At which pressure does the density of states near the Fermi level of Y (hcp) reach 1.884 states/eV per atom, within 0.007 states/eV per atom? Calculations with revPBE in FLEUR answer this. All structures had been relaxed with PBEsol first. That is a different method from the one used here. The choice of setting is limited to 0, 1.5, 3, 4.5 and 6 GPa.

The first run is at 6 GPa. It gives 1.788 states/eV per atom. The first run sat at an end of the range. Its value was too low. So only the settings on one side are left. We try 4.5 GPa next and get 1.840 states/eV per atom. The last two runs give a straight line. It reaches the target at about 3.2 GPa. We run at 3 GPa, the nearest setting, and get 1.882 states/eV per atom. The result is close enough to 1.884 states/eV per atom. The search ends after three runs.

All runs described above are listed here in order.

```
pressure (GPa)  DOS within 0.2 eV of the Fermi level (states/eV per atom)
6                                                                   1.788
4.5                                                                 1.840
3                                                                   1.882
```